To find the biaxial strain in the (0001) plane at which TiWN (P31m) has a volume per atom of 12.060 Å³ (within 0.030 Å³), calculations were run with PBE using VASP. The settings covered by the runs are -2.4, -1.2, 0, +1.2 and +2.4 %. No other settings can be checked with this data.

The first run, at 0 %, gives 12.218 Å³.

Because stretching a crystal usually gives it more volume, a value that is too high tells us which side to search next. The next setting is -1.2 %, with a result of 12.053 Å³.

That lies close enough to the target of 12.060 Å³, so no further runs are needed.

By interpolation between the runs, the setting that gives exactly 12.060 Å³ is about -1.15 %.